Let us find, among 12 crystals of two elements, one whose density is 4.611 g/cm³ within 0.200 g/cm³. We calculate the candidates one by one with PBEsol in SIESTA.

We already know the mean atomic mass of every candidate, as listed below.

```
candidate   structure  mean atomic mass (u)
NiC              Cmcm                    35
Cu3Ge      Cu3Au type                    66
Si5Sn3          P-43m                    62
Ta2S5            Pmm2                    75
RuAs2            Pnnm                    84
FePd        CsCl type                    81
SiGe5            P3m1                    65
ZrS2           P2_1/c                    52
NiF3              R-3                    29
Ni3Au            Pmmm                    93
Si3Ge2           R-3m                    46
NiS2             Pa-3                    41
```

Earlier results for crystals of two elements show that those with a higher mean atomic mass mostly have a higher density. We use this to guide the choice.

We start with Ni3Au, which gives 12.709 g/cm³. That's above the target. Next is NiC, whose mean atomic mass is lower at 35 u, and it gives 7.359 g/cm³. Since the result exceeds the target, the next candidate has a lower mean atomic mass. This is NiF3 (29 u), which gives 4.592 g/cm³. This crystal fits the target, and the search is done.